# Locating, among crystals that contain bismuth, a crystal of given band gap

The question here is which of 10 crystals that contain bismuth has a band gap of 2.88 eV, to within 0.09 eV. I calculated the band gap of the candidates one after another with PBE+D3(BJ), using GPAW 26.7.0. Table 1 lists the formation energy of each candidate, taken from earlier calculations.

```
candidate    structure  formation energy (eV/atom)
InBi2SbTe6          Pm                     −0.2001
BiSbTeSe2         P2/m                     −0.2501
TiBiO3             R-3                     −2.0847
TaBiSe2S2           Cm                     −0.5262
Tl2Pt4Bi3I3         Cm                     −0.2791
TaBiCl8             P2                     −1.2992
Bi3Te2Se          P3m1                     −0.2296
Bi2As2Te5Se       P2/m                     −0.1020
AlBiO3             R-3                     −2.0942
Bi4Te5Se            Pm                     −0.2434
```

Among crystals that contain bismuth, a higher formation energy has in earlier calculations mostly gone together with a smaller band gap, and I relied on this to choose the next candidate.

I started the search with Tl2Pt4Bi3I3, whose band gap came out as 0.00 eV.

With the result too low, I selected AlBiO3, which has a lower formation energy of −2.0942 eV/atom. It yielded 2.89 eV.

With this result inside the tolerance, I identified this crystal as the one sought.